Exercise: setting the ionisation energy of Rb2Se (antifluorite) by changing the thickness of a film with (110) faces

In this exercise, we look for the thickness of a film with (110) faces at which Rb2Se (antifluorite) has an ionisation energy of 3.372 eV, to within 0.002 eV. The calculations use PBE+D3 in VASP. For the geometry, we used structures that had already been relaxed with r2SCAN. You can only run the calculation at the following settings: 5.7, 11.5, 17.2 and 23 Å.

Our first run is at 17.2 Å. The result is 3.368 eV. We are below the target. To find out which direction helps, we run at 5.7 Å as well, which gives 3.153 eV.

This step took us further from the target, so we go to the other side, to 23 Å, and get 3.373 eV. We are within the tolerance now, so the search stops here after three runs.